Which of 12 crystals that contain tungsten had a formation energy of -1.061 eV/atom, within 0.020 eV/atom? To find out, we calculated the formation energy of one candidate at a time, using PBE+D3(BJ) in GPAW 26.7.0.

Before starting, we collected the mean nearest-neighbour distance of every candidate from earlier calculations, as shown in the following table.

| candidate | structure | mean nearest-neighbour distance (Å) |
|---|---|---|
| TiWSe4 | P-6m2 | 2.542 |
| TiWSeS3 | P3m1 | 2.436 |
| NbWTe2SeS | P3m1 | 2.585 |
| Ta2W2Se3S5 | Cm | 2.454 |
| WMoS4 | Pmn2_1 | 2.409 |
| Nb2VWS8 | P3m1 | 2.423 |
| ReW2MoSe8 | P3m1 | 2.528 |
| W2Se3S | Cm | 2.470 |
| ZrWS4 | P-6m2 | 2.484 |
| W4SeS7 | Cm | 2.417 |
| TaWS4 | P-3m1 | 2.437 |
| WMo3Te4Se4 | P3m1 | 2.609 |

From earlier results we knew that, for crystals that contain tungsten, the formation energy mostly rose with the mean nearest-neighbour distance. So when we needed a higher formation energy, we looked at candidates with a larger mean nearest-neighbour distance.

The search started with NbWTe2SeS. The calculation gave -0.550 eV/atom. The result was above the target. We therefore picked TaWS4, with a smaller mean nearest-neighbour distance of 2.437 Å, and got -1.059 eV/atom. The search was finished. TaWS4 had a value of -1.059 eV/atom, which met the target of -1.061 eV/atom, after two runs.